## Search over strain along [100] under uniaxial stress for a target volume per atom in K2BiSbF12 (Cmmm)

We want to know the strain along [100] under uniaxial stress at which K2BiSbF12 (Cmmm) has a volume per atom of 17.70 Å³, to within 0.01 Å³. The runs below were done with PBEsol in ABINIT. Calculations are available only at the following settings: -1.5, 0, +1.5 and +3 %.

At 0 %, the first run gives 17.63 Å³. The value so far is too low. Since stretching a crystal usually gives it more volume, the next run moves to +1.5 %, which gives 17.70 Å³. This meets the target within the tolerance. In total the search took two runs.